The aim was to find the strain along [110] under uniaxial stress for which C (diamond) has a band gap of 5.844 eV, to a tolerance of 0.010 eV. Calculations were carried out with GFN1-xTB in tblite. Runs are available at -1.5, -1, -0.5 and 0 % and at no other settings.

The search started at -1.5 %, where the value obtained was 5.752 eV. The result at the limiting setting was too low, which left a single direction open for the search. The value obtained with -1 % was 5.850 eV.

With this value inside the tolerance, the search was concluded. Interpolating the results, a value of exactly 5.844 eV would be expected at approximately -1.031 %.